### Biaxial strain in the (0001) plane as a means of setting the minimum direct gap of Mo2Se3S (P-6m2)

This page records a search for the biaxial strain in the (0001) plane that brings the minimum direct gap of Mo2Se3S (P-6m2) to 1.098 eV (tolerance 0.009 eV), using PBE+D3(BJ) as implemented in VASP 6.6.1. Calculations are available only at -1.5, -1, -0.5 and 0 %.

Starting at 0 %, the calculation returns 0.922 eV.

The value from the first run, taken at an end of the range, was too low. Since the search cannot go further in that direction, it proceeds to -0.5 %, where the value is 0.980 eV.

The last two runs, joined by a straight line, point to approximately -1.52 %. At -1.5 %, the closest available setting, the value is 1.100 eV.

This agrees with the target of 1.098 eV within the tolerance, and the search ends after three runs.